### Setting the mean nearest-neighbour distance of ZrN (rock salt) through the share of Zr replaced by Hf

The aim here is to find the share of Zr replaced by Hf at which ZrN (rock salt) has a mean nearest-neighbour distance of 2.275 Å, within 0.002 Å, using r2SCAN calculations in VASP. Only the settings 0, 25, 50, 75 and 100 % are available for runs in this workflow.

Starting at 25 % gives a value of 2.284 Å. The value is above the target. With only one point, the direction is not yet known, so the next run is at 75 %, giving 2.265 Å. Drawing a straight line through the two most recent points suggests about 49 %. The closest setting that can be used is 50 %, yielding 2.275 Å. That is within the tolerance of the target value, and no further runs are needed.